### CdHgS2 (R3m): finding the biaxial strain in the (10-10) plane that gives the wanted volume per atom

This report tracks a search: we vary the biaxial strain in the (10-10) plane for CdHgS2 (R3m) until its volume per atom reaches 25.72 Å³ within 0.03 Å³, calculating with HSE06 in the unnamed code. At present the workflow accepts just the settings -0.75, 0, +0.75 and +1.5 %.

The first run, at +1.5 %, gives 26.08 Å³.

The current value is too high, and stretching a crystal usually gives it more volume. The next run therefore uses 0 % and returns 25.72 Å³. This lies within the tolerance, and the search closes after two runs.